# Step by step: screening films with (100) faces for their ionisation energy

Which of 10 films with (100) faces has an ionisation energy of 7.158 eV, within 0.200 eV? We calculate the ionisation energy with PBE0@PBE in GPAW 26.7.0, one candidate at a time. Before these calculations, the crystal structures had been relaxed with a different method, PBE.

Earlier calculations give the band gap for every candidate, as shown in the following table.

| candidate | crystal structure | film | band gap (eV) |
|---|---|---|---|
| Sn3S2O4(100) | – | 7 Å, S at the surface | 1.8 |
| Al6Ga4As5P5(100) | – | 8 Å, P at the surface | 2.6 |
| ZrO2(100) | Pca2_1 | 5.3 Å | 6.4 |
| SrZnPF(100) | P4/nmm | 4.0 Å | 2.8 |
| Cd3TeSeS(100) | Imm2 | 4.4 Å | 3.1 |
| BaLaGaO4(100) | I4mm | 6.0 Å | 3.2 |
| Ga2O3(100) | C2/m | 6.1 Å | 4.5 |
| SiGeO4(100) | Cmmm | 12.3 Å | 5.1 |
| HfO2(100) | P4_2/nmc | 7.2 Å | 6.3 |
| CaCdF4(100) | Pmmn | 7.8 Å | 6.7 |

Among films with (100) faces, earlier results show that the ionisation energy is mostly higher when the band gap is larger. This guides our choice of candidate.

Starting with HfO2(100), we get an ionisation energy of 7.564 eV. To bring the value down toward the target, we try SiGeO4(100), with a smaller band gap of 5.1 eV. The result is 9.856 eV. Against our expectation, SiGeO4(100) gives a result further from the target. Clearly more than the band gap matters here, and we carry on. To bring the value down toward the target, we try Sn3S2O4(100), with a smaller band gap of 1.8 eV. The result is 7.089 eV. This crystal matches the target closely enough, and the search is complete.